The band gap of MgSnO2 (P4mm) should come to 1.89 eV, within 0.03 eV. The question is which pressure achieves this. Runs with HSE06+D3(BJ) in VASP are used to find out. The crystal structures were relaxed beforehand with PBE+D3(BJ). Settings are fixed in advance. They are 0, 1, 2 and 4 GPa, and runs are possible at these only.

At 1 GPa, the first calculation gives 2.07 eV.

The value is above the target. One run does not show which way to go. So a second run is made at 2 GPa, giving 1.89 eV.

The result meets the target of 1.89 eV within the tolerance. The search stops after two runs.